Finding the biaxial strain in the (001) plane that gives FeCo2Pd (I4/mmm) a chosen volume per atom

In this example we want to find the biaxial strain in the (001) plane at which the volume per atom of FeCo2Pd (I4/mmm) comes to 11.73 Å³, within 0.02 Å³. We answer this with calculations using PBEsol in Quantum ESPRESSO. Only -2.4, -1.2, 0, +1.2 and +2.4 % are available as settings for the runs, and any answer must be chosen from among them.

The first run is made at 0 % and gives a value of 11.85 Å³. Since the result so far is too high and since stretching a crystal usually gives it more volume, the sensible next step is -1.2 %. Running it gives 11.73 Å³. This is close enough to 11.73 Å³ to count as a match, so no further runs are needed. In total we made two runs.